For Ga7InSe7S (P3m1), we want the biaxial strain in the (0001) plane that gives a band gap of 1.1 eV within 0.1 eV. Calculations with HSE06@PBE in GPAW settle this. All calculations start from structures relaxed with r2SCAN+D3(BJ). We can run the calculations at 0, +1, +2 and +3 %, and at no other settings.

Starting at 0 %, we get 1.6 eV. An extreme setting was used first, and the result was too high. The remaining candidates all lie on one side of it. Next is +1 %, with a result of 1.4 eV. The step helped but did not go far enough. At +2 %, further along, the result is 1.1 eV. That is close enough to the target of 1.1 eV, and the search stops.